Which crystal has an effective electron mass of 0.60 mₑ, within 0.05 mₑ? There are 10 crystals that contain oxygen to choose from. We calculate the effective electron mass for one at a time, with vdW-DF-C09 in SIESTA. The atomic positions and cells had already been relaxed with PBE. Each candidate's minimum direct gap is known from earlier calculations and is shown in the table.

| candidate | minimum direct gap (eV) |
|---|---|
| BaSc2SnO6 (R32) | 1.2 |
| NaLiNb2O6 (R3) | 3.1 |
| Ba2ZrPbO6 (P4/mmm) | 1.3 |
| AlGaIn2O6 (P-6m2) | 1.8 |
| ScAlCu2O4 (P-3m1) | 2.3 |
| ZrSi3O8 (R3m) | 4.6 |
| La2YSc3O9 (P-3m1) | 2.7 |
| CsLiNb2O6 (R3m) | 2.9 |
| KLaZr2O6 (Imm2) | 3.6 |
| KLiNb2O6 (R3) | 2.5 |

To choose, we look at earlier results for crystals that contain oxygen. There, a larger effective electron mass mostly goes with a larger minimum direct gap.

1. For KLaZr2O6, the first candidate, we get 1.01 mₑ.
2. The value is above the target. The next candidate should have a smaller minimum direct gap. We take La2YSc3O9, whose minimum direct gap is 2.7 eV. The result is 0.66 mₑ.
3. The last two results define a straight line. On it, the target falls at a minimum direct gap of about 2.5 eV. KLiNb2O6 comes closest, with 2.5 eV, and gives 0.96 mₑ.
4. The value for KLiNb2O6 went away from the target. The minimum direct gap is clearly not the only factor. The search continues. We are too high. A crystal with a smaller minimum direct gap should help. AlGaIn2O6 has 1.8 eV and gives 0.21 mₑ.
5. A straight line through the last two results puts the target at a minimum direct gap of about 2.2 eV. Of the crystals left, ScAlCu2O4 comes nearest, with 2.3 eV. It gives 0.57 mₑ.

The search ends here, since this crystal is the one we looked for.